Finding the biaxial strain in the (001) plane that gives Mn3Co3Sn2 (Amm2) a set density of states near the Fermi level

The question is which biaxial strain in the (001) plane brings the density of states near the Fermi level of Mn3Co3Sn2 (Amm2) to 1.058 states/eV per atom, within 0.006 states/eV per atom. Each run uses PBE in VASP. Available settings for runs: -3, -2, -1 and 0 %, and none in between.

At -3 %, the result is 1.179 states/eV per atom. The first run used the extreme setting and gave a value that is too high, so only settings on one side remain. The next is -1 %, which gives 1.118 states/eV per atom. The last step went the right way but not far enough. At 0 %, further on, the result is 1.057 states/eV per atom. That is close enough to 1.058 states/eV per atom, within tolerance, so no further run is made.